This search covers 14 crystals of three elements. The goal is an elastic constant C33 of 81.76 GPa within 20.00 GPa, and we calculate candidates one at a time using MACE-MPA-0 in MACE 0.3.16. We already have the volume per atom for all candidates from earlier calculations. Here they are:

```
candidate	volume per atom (Å³)
Si5Ge5Sn2 (P3m1)	23.9
Cd3Se2S (I-4m2)	28.9
NbW3C4 (P4/mmm)	10.8
Hf2Mo3N5 (I4/mmm)	11.1
TaMoC2 (P-3m1)	11.1
Ti3Nb3C4 (P-3m1)	13.1
Ti2CO (R-3m)	10.1
MgZnSe2 (R3m)	25.5
VWC2 (R3m)	11.8
MoSi4C5 (P3m1)	11.0
CdCu3O4 (P3m1)	12.8
CdCu2O3 (P3m1)	13.2
Zr3TiSe8 (I-42m)	24.2
BaLaBi (I4/mmm)	39.9
```

For crystals of three elements, earlier calculations suggest that the volume per atom and the elastic constant C33 tend to move in opposite directions: a larger volume per atom mostly means a lower elastic constant C33. That guides which candidate to try.

The search begins with CdCu3O4. Its elastic constant C33 is 143.46 GPa.

The result is too high, so the next volume per atom should be larger. CdCu2O3 has 13.2 Å³. It gives 172.79 GPa.

This time the rule of thumb did not hold: CdCu2O3 took us further from the target. So the volume per atom is not all that matters here. The search goes on. Being too high, this points towards a larger volume per atom. The candidate Si5Ge5Sn2, with a volume per atom of 23.9 Å³, gives 133.06 GPa.

Following a straight line through the two latest results, we aim for a volume per atom of about 37.7 Å³. That points to BaLaBi (39.9 Å³), which gives 53.39 GPa.

That is too low, so a crystal with a smaller volume per atom is next: Cd3Se2S, whose volume per atom is 28.9 Å³. It gives 51.02 GPa.

The result for Cd3Se2S moved away from the target, against the rule of thumb, so the volume per atom is clearly not all that counts. We carry on with the search. Since the value fell short of the target, MgZnSe2 was chosen for its smaller volume per atom of 25.5 Å³. The result was 92.22 GPa.

This is the crystal we were looking for, so the search stops here.